Sought is the crystal among 16 crystals of space group Fmmm with a density of 16.4 g/cm³, within 0.6 g/cm³. The density is calculated one candidate at a time with PBEsol in VASP 6.6.1. For each candidate, the known mean atomic mass is given in the following table.

| candidate | mean atomic mass (u) |
|---|---|
| Zr | 91.2 |
| Hf | 178.5 |
| In | 114.8 |
| Ba | 137.3 |
| Li | 6.9 |
| Pd | 106.4 |
| Sb | 121.8 |
| Re | 186.2 |
| Tl | 204.4 |
| B | 10.8 |
| Se | 79.0 |
| K | 39.1 |
| Nb | 92.9 |
| HCl | 18.2 |
| Ta | 180.9 |
| Zn | 65.4 |

The choice is guided by a trend seen in earlier results for crystals of space group Fmmm: the mean atomic mass and the density mostly rise together.

Li is calculated first, giving 0.6 g/cm³. Too low. A higher mean atomic mass is chosen next, that of Re (186.2 u), which yields 19.8 g/cm³. From a straight line through the two latest results, a mean atomic mass of about 154.4 u is expected. Of the remaining crystals, Ba (137.3 u) is nearest, giving 4.0 g/cm³. A linear estimate from the last two results places the target near a mean atomic mass of 175.7 u. The closest remaining candidate, Hf at 178.5 u, yields 12.7 g/cm³. Since the value is too low, Ta is calculated next for its higher mean atomic mass of 180.9 u. The result is 16.2 g/cm³. With five runs made in total, this crystal is identified as the one sought.